Among 9 crystals of space group P6/mmm, one with a mean nearest-neighbour distance of 2.742 Å is sought. The tolerance is 0.030 Å. Calculations use PBE in Quantum ESPRESSO 7.5 and cover one candidate per run.

The mean atomic mass is available for all candidates. The table shows it.

```json
[
  {"candidate": "TaAl2", "mean atomic mass (u)": 78},
  {"candidate": "TaGa2", "mean atomic mass (u)": 107},
  {"candidate": "TaB2", "mean atomic mass (u)": 68},
  {"candidate": "CaZrCo10", "mean atomic mass (u)": 60},
  {"candidate": "RbC8", "mean atomic mass (u)": 20},
  {"candidate": "FeCoSn2", "mean atomic mass (u)": 88},
  {"candidate": "BaPt5", "mean atomic mass (u)": 185},
  {"candidate": "SrPt5", "mean atomic mass (u)": 177},
  {"candidate": "Mg2Bi", "mean atomic mass (u)": 86}
]
```

Earlier results for crystals of space group P6/mmm show a trend. Those with a higher mean atomic mass mostly have a larger mean nearest-neighbour distance. This guides the choice of candidates.

1. Run 1: FeCoSn2. Result: 2.622 Å.
2. Too low. The next pick is TaGa2, whose mean atomic mass is higher, at 107 u. It gives 2.663 Å.
3. The last result is too low. A crystal with a higher mean atomic mass is next. This is SrPt5, with a mean atomic mass of 177 u. It gives 2.785 Å.

Outcome: no crystal found. Range expected for the mean atomic mass: 107 u to 177 u. This range follows from the results so far and the search rule. No untried candidate lies within it. Closest result: 2.785 Å, obtained for SrPt5. Runs made in total: three runs.